Target: a maximum gap near the Fermi level of 2.083 eV, within 0.200 eV, among 10 point defects in crystals that contain silicon. Candidates are computed one by one using r2SCAN in VASP. Each candidate's distance to the site's neighbours, from earlier calculations:

| candidate | crystal structure | defect | mean distance to neighbours (Å) |
|---|---|---|---|
| TiSiC2 | R3m | P-doped, cell of 28 atoms | 2.290 |
| Si3Ge4Sn | Cm | 8.33% B | 2.158 |
| Si3N4 | Fd-3m | Ce-doped, cell of 28 atoms | 2.192 |
| Si3Sn | P-4m2 | 10% Bi | 2.668 |
| Si3GeO8 | C2 | B-doped, cell of 24 atoms | 1.453 |
| Zr3SiO8 | Cmmm | Nb-doped, cell of 24 atoms | 2.079 |
| Mg2SiSnO6 | R3 | Sb-doped, cell of 40 atoms | 2.101 |
| Si5Ge7 | R3 | As-doped, cell of 24 atoms | 2.478 |
| SiO2 | P3_221 | Bi-doped, cell of 27 atoms | 2.094 |
| AlAgSiO4 | I-4 | Ge-doped, cell of 35 atoms | 1.765 |

For point defects in crystals that contain silicon, earlier results mostly pair a larger distance to the site's neighbours with a smaller maximum gap near the Fermi level, and this guides the search.

1. The first candidate is Bi-doped SiO2, with a maximum gap near the Fermi level of 4.367 eV.
2. Above the target, hence As-doped Si5Ge7 next, whose distance to the site's neighbours of 2.478 Å is larger. Result: 0.366 eV.
3. A straight line through the last two results puts the target at a distance to the site's neighbours of about 2.313 Å. Closest among those left is P-doped TiSiC2 (2.290 Å), which gives 1.201 eV.
4. A linear estimate from the last two results points to a distance to the site's neighbours near 2.091 Å, so we take Sb-doped Mg2SiSnO6 (2.101 Å), the nearest remaining, and get 2.934 eV.
5. From a straight line through the last two points, the distance to the site's neighbours should be near 2.194 Å. We choose Ce-doped Si3N4, with 2.192 Å, and obtain 1.984 eV.

This lies close enough to the target of 2.083 eV, which makes this crystal the answer.